Calculations with MACE-MPA-0 in MACE 0.3.16 are used to find which of 11 crystals of space group R-3c that contain oxygen reaches a Young's modulus of 130.0 GPa, within 7.0 GPa. We go through the candidates one by one. The formation energy of each candidate has been calculated before. These results are collected below.

| candidate | formation energy (eV/atom) |
|---|---|
| Ga2O3 | -1.99 |
| ScBO3 | -3.18 |
| LiAsO3 | -1.46 |
| LiZn3SbO6 | -1.54 |
| Al2O3 | -3.17 |
| ZnSiO3 | -2.05 |
| Sr3CaPtO6 | -2.46 |
| NbCuO3 | -1.95 |
| MgCO3 | -2.22 |
| Cs6I4O | -1.54 |
| In2O3 | -1.72 |

For crystals of space group R-3c that contain oxygen, earlier results suggest a pattern. Where the formation energy is higher, the Young's modulus is mostly lower. We let this guide the search. The search opens with LiAsO3, whose Young's modulus turns out to be 41.0 GPa. Too low. To bring the value up, we move to a lower formation energy. The next candidate is ZnSiO3 with -2.05 eV/atom, and it gives 98.6 GPa. From the last two points, a straight line gives a formation energy of about -2.37 eV/atom for the target. We pick Sr3CaPtO6, whose formation energy of -2.46 eV/atom is nearest, and obtain 130.7 GPa. The result lies within the tolerance, so we have found the crystal we wanted after three runs.